Locating a given bulk modulus among crystals of space group C2/m that contain tin

The aim was to find which of 12 crystals of space group C2/m that contain tin had a bulk modulus of 75.32 GPa, within 2.00 GPa. The bulk modulus was calculated with PET-OMat-S in UPET for one candidate at a time.

The following table records the volume per atom of the candidates, taken from calculations made earlier.

| candidate | volume per atom (Å³) |
|---|---|
| Nb2NiSnO8 | 14.23 |
| MnSnSb2O8 | 14.88 |
| Y2AlSi2Sn | 21.26 |
| In2Ni3Sn2 | 18.19 |
| Sn2Pb3Se2S3 | 27.40 |
| Si3Ge2SnN8 | 9.86 |
| Na2CoSnO4 | 11.82 |
| Pt2MoSnS8 | 22.09 |
| Ta2NiSnO8 | 14.18 |
| Ta2MnSnO8 | 15.10 |
| ZrWSn2Se8 | 27.47 |
| V2NiSnO8 | 13.10 |

Earlier work on crystals of space group C2/m that contain tin had shown a general tendency for a larger volume per atom to accompany a lower bulk modulus, and the search followed this tendency. The search began with Pt2MoSnS8, which gave a bulk modulus of 42.07 GPa. As the value fell short of the target, the next candidate was In2Ni3Sn2, whose volume per atom was smaller at 18.19 Å³. The result was 92.41 GPa. By a linear estimate from the two latest results, the target corresponds to a volume per atom of about 19.51 Å³. The closest remaining candidate, Y2AlSi2Sn at 21.26 Å³, yielded 74.53 GPa. With this result the search was complete, as the crystal met the target.